This section looks for the share of As replaced by P at which the bulk modulus of GaAs (zinc blende) comes to 64 GPa (to within 1 GPa). The calculations use PET-OMAD-S in UPET. Runs are possible at 0, 25, 50, 75 and 100 % and at no other settings.

The search starts at 25 %. The result there is 67 GPa. The value is too high. A single run cannot tell us in which direction to move, so we try 0 % next, which gives 64 GPa. That is close enough to the target to count, and the search ends here.